# Finding the strain along [001] under uniaxial stress that gives TaNb3As2P2 (Pmm2) the wanted mean nearest-neighbour distance

The question is at which strain along [001] under uniaxial stress the mean nearest-neighbour distance of TaNb3As2P2 (Pmm2) comes to 2.5722 Å, within 0.0004 Å. It is settled by PET-OMat-S calculations run in UPET 0.3.1. Possible settings: -1.2, 0, +1.2 and +2.4 % only.

Starting at −1.2 %: 2.5635 Å. Current result too low, and stretching a crystal usually moves its atoms apart, so the search moves to +1.2 %. Result: 2.5692 Å. A linear estimate from the last two runs points to about +2.5 %. The closest available setting, +2.4 %, gives 2.5723 Å. Close enough to 2.5722 Å, and the search stops here.